For Cu3Pt (C2/m), the aim is to find the shear strain between [100] and [010] at which the mean nearest-neighbour distance comes to 2.498 Å within 0.003 Å. Calculations with PET-MAD-S 1.6, carried out in UPET 0.3.1, settle the matter. It should be kept in mind that the available settings are restricted to 0, +2.25, +4.5 and +6.75 %, and no calculation can be performed between or beyond them.

The search opens with a run at 0 %, which gives 2.559 Å. The search began at an end of the available settings, where the result proved too high. With every remaining option on the opposite side, the natural next step was +2.25 %, and it produced 2.547 Å. The direction was right but the step too small, so the next run is made further on, at +6.75 %, and gives 2.500 Å. This lies within the tolerance, and the search ends here.